This search runs through 8 crystals of space group Cmmm that contain silicon one by one. It stops at a maximum zone-centre phonon frequency without LO shift of 359.10 cm⁻¹, within 3.00 cm⁻¹. All calculations use PET-OMAD-S in UPET.

Each candidate has a mean nearest-neighbour distance from earlier calculations. These are listed below.

```
candidate  mean nearest-neighbour distance (Å)
HfV2Si3                                 2.4952
WMoSi4                                  2.5914
ZrHfSi2                                 2.7098
ZrTiSi2                                 2.6251
HfTaSi2                                 2.6086
TaWSi2Ge2                               2.6715
HfSi2SnO8                               1.8410
Hf4Si3Ge                                2.6963
```

Earlier results cover crystals of space group Cmmm that contain silicon. In these, the maximum zone-centre phonon frequency without LO shift is mostly lower where the mean nearest-neighbour distance is larger. The search uses this as a guide. The first candidate is HfTaSi2. Its maximum zone-centre phonon frequency without LO shift comes out at 366.99 cm⁻¹. The value lies above the target. A candidate with a larger mean nearest-neighbour distance is needed. TaWSi2Ge2, at 2.6715 Å, gives 350.61 cm⁻¹. The linear estimate calls for a mean nearest-neighbour distance near 2.6389 Å. The closest remaining candidate is ZrTiSi2, with 2.6251 Å. The result is 357.95 cm⁻¹. This crystal meets the target of 359.10 cm⁻¹. The search stops.